AlAs (wurtzite): setting the minimum direct gap by changing the biaxial strain in the (0001) plane

At which biaxial strain in the (0001) plane does the minimum direct gap of AlAs (wurtzite) reach 3.603 eV, within 0.010 eV? Calculations with PBE0 in PySCF answer this. Before these calculations, the structures had been relaxed with LDA. Only the values -3, -1.5, 0, +1.5 and +3 % can be sampled in the calculations.

The search begins at 0 %, which gives 3.285 eV. The result is below the target. A single run cannot show the direction, so the next run is at +1.5 %. It gives 2.963 eV. A linear estimate from the last two runs puts the target near -1.5 %. The closest setting is -1.5 %. It gives 3.562 eV. The direction was right, but the step was too small. A run further on, at -3 %, gives 3.599 eV. The value is within the tolerance. No further runs are needed. The search took four runs.